The task is to find, among 12 films with (11-20) faces, one with a surface energy of 0.488 J/m², give or take 0.080 J/m². Each candidate is calculated in turn with PBEsol in the unnamed code. The following table shows the mean nearest-neighbour distance of each candidate. These values come from earlier calculations.

```
candidate,crystal structure,film,mean nearest-neighbour distance (Å)
LiNiSO(11-20),P3m1,6.0 Å,1.9265
TiCrC2(11-20),R-3m,8.8 Å,1.9797
Mg4Se3S(11-20),P-6m2,11.1 Å,2.5274
ZrV2CN2(11-20),P3m1,9.1 Å,1.9728
In2AsN(11-20),P3m1,7.7 Å,2.2341
Ga4SbAsP2(11-20),R3m,10.0 Å,2.4013
HgZnTe2(11-20),R3m,11.1 Å,2.6503
AlBiO3(11-20),R-3,7.6 Å,1.9172
Al3InN4(11-20),P3m1,8.0 Å,1.8786
In2O3(11-20),R-3c,8.3 Å,2.0940
Cs2TiBr3Cl3(11-20),R3m,3.7 Å,2.6298
La2CoCuO6(11-20),R-3,5.5 Å,1.9347
```

Among films with (11-20) faces, a larger mean nearest-neighbour distance usually goes with a lower surface energy. The search uses this as a guide.

1. The first candidate is ZrV2CN2(11-20). Its surface energy comes out at 2.320 J/m².
2. That is too high, so the next candidate should have a larger mean nearest-neighbour distance. The choice is Mg4Se3S(11-20), whose mean nearest-neighbour distance is 2.5274 Å. It gives 0.456 J/m².

The result falls within the tolerance. This is the crystal the search set out to find.